# Matching a target effective electron mass within crystals of space group Cm that contain nitrogen

Which of 11 crystals of space group Cm that contain nitrogen has an effective electron mass of 0.153 mₑ, within 0.010 mₑ? Effective electron mass is calculated one candidate at a time with LDA in CP2K. The input structures are PBE relaxed structures.

Earlier calculations give the band gap of each candidate:

| candidate | band gap (eV) |
|---|---|
| YSc2AlIn2N6 | 1.632 |
| Y2Al3GaN6 | 1.948 |
| Y2ScInN4 | 0.868 |
| YAl3In4N8 | 0.886 |
| B6PN5 | 1.336 |
| AlGa7N8 | 1.942 |
| Al3In4BN8 | 0.759 |
| AlGa2In3N6 | 0.552 |
| Ga3InN4 | 0.819 |
| Al4GaBN6 | 3.807 |
| Al3GaIn4N8 | 0.730 |

The choice is guided by earlier results for crystals of space group Cm that contain nitrogen: where the band gap is larger, the effective electron mass is mostly larger.

Start with Y2Al3GaN6. Its effective electron mass is 0.264 mₑ.

To bring the result down, YAl3In4N8 was tried, having a smaller band gap of 0.886 eV. It gives 0.146 mₑ.

This crystal meets the target of 0.153 mₑ within tolerance. Search ends.